Let me now determine at which biaxial strain in the (0001) plane the density of GaSb (wurtzite) equals 5.49 g/cm³ to within 0.01 g/cm³. I calculate it with PBEsol, running GPAW. My calculations are limited to the following settings: -1, -0.5, 0, +0.5 and +1 %.

At -0.5 % I obtain 5.62 g/cm³. I have a value that is too high. Because stretching a crystal usually lowers its density, the next setting to try is +0.5 %, and it yields 5.53 g/cm³. A linear estimate based on the last two runs points to about +0.94 %. At +1 %, the nearest available setting, the result is 5.49 g/cm³. This is close enough to the target of 5.49 g/cm³, and the search ends after three runs.